Goal: find the biaxial strain in the (010) plane at which the band gap of Zn3HgSe4 (Pm) reaches 0.54 eV, within 0.01 eV. Calculations with PBEsol in VASP are used to answer this. Available settings for the runs: -1.5, -1, -0.5 and 0 %, and no others.

A first run is made at 0 % and gives 0.41 eV.

Undershoot on run one, taken at the limit of the settings. Moving inward to -1 %, the value is 0.51 eV.

The target should fall at about -1.30 %, going by a straight line through the last two runs. -1.5 % is the nearest available choice and gives 0.55 eV.

Close enough to 0.54 eV. Done after three runs.